The share of Ta replaced by Nb at which TaB2 (P6/mmm) has a transverse speed of sound of 4.6 km/s (tolerance 0.1 km/s) is determined from a series of PBEsol calculations with VASP. Calculations are available only at 0, 33.3, 66.7 and 100 %.

An initial calculation at 0 % gives 4.2 km/s. Run 1 was placed at a boundary setting and returned a value below the target. All remaining candidates lie on one side of it. The next run, at 66.7 %, returned 5.0 km/s. By a linear estimate from the two latest runs, the target lies at about 33 %. The run is made at 33.3 %, the nearest possible setting, and gives 4.6 km/s. This satisfies the tolerance for the target value 4.6 km/s, and the search ends after three runs.